**Finding the biaxial strain in the (001) plane at which AgW4 (Fmmm) reaches a given mean nearest-neighbour distance**

The target is a mean nearest-neighbour distance of 2.7226 Å for AgW4 (Fmmm), with a tolerance of 0.0005 Å. The setting to be varied is the biaxial strain in the (001) plane. All runs use EAM in LAMMPS 22 Jul 2025. Runs are possible at -1.2, 0, +1.2 and +2.4 %, and at no other setting.

A first calculation at +1.2 % yields 2.7315 Å.

The current value is too high. We recall that stretching a crystal usually moves its atoms apart. This points to -1.2 % as the next setting, and the calculation gives 2.7228 Å.

The target of 2.7226 Å is thus met. The search required two runs.